For NaFeO2 (C2/m), we search for the biaxial strain in the (100) plane that yields a mean nearest-neighbour distance of 2.1521 Å within 0.0010 Å, running PBE calculations in GPAW. We restrict the runs to 0, +0.8, +1.6 and +2.4 %, and no intermediate settings are computed.

The search starts at 0 %, where the result is 2.1364 Å. The value so far is too low. Since stretching a crystal usually moves its atoms apart, the search moves to +1.6 %, which gives 2.1521 Å. This is within the tolerance of the target value, so the search ends.